# Search over share of Si replaced by Ge for a chosen lattice parameter a of Si3Sn (R3m)

Search over share of Si replaced by Ge for Si3Sn (R3m): the lattice parameter a should come to 4.214 Å within 0.010 Å. Calculations: PBE, CP2K 2026.2. Only the settings 0, 33.3, 66.7 and 100 % are open for runs.

Run 1 at 0 % yields 4.080 Å.

With the first run at one end of the range and its value too low, there is only one direction left to search. 33.3 % comes next and yields 4.140 Å.

On a straight line through the last two runs, the target falls at about 74 %. The run at 66.7 %, closest to that, gives 4.181 Å.

From a linear estimate, the target lies at about 94 %. Running the nearest setting, 100 %: 4.245 Å.

The target of 4.214 Å falls between the results of two adjacent settings, 66.7 % and 100 %. Both miss the tolerance, so the search stops without a match. The best available is 100 % at 4.245 Å. A linear estimate places the target at about 84 %.

Runs, in the order made:

| share replaced (%) | a (Å) |
|---|---|
| 0 | 4.080 |
| 33.3 | 4.140 |
| 66.7 | 4.181 |
| 100 | 4.245 |